The question considered here is at which biaxial strain in the (10-10) plane the maximum zone-centre phonon frequency without LO shift of LaYO3 (P-3m1) reaches 547.99 cm⁻¹, to within 0.40 cm⁻¹. It is answered by calculations with r2SCAN in the unnamed plane-wave code. The available settings are restricted to -0.5, 0, +0.5 and +1 %, and no intermediate values can be computed.

At 0 %, the starting point, the result is 550.99 cm⁻¹.

Being too high, this value calls for a second run, since the direction of change cannot be inferred from one result. At +1 % the value is 545.18 cm⁻¹.

A linear estimate from the last two results places the target near +0.52 %. The run is therefore made at +0.5 %, the closest setting available, and yields 548.07 cm⁻¹.

It agrees with the target of 547.99 cm⁻¹ within the tolerance, which concludes the search.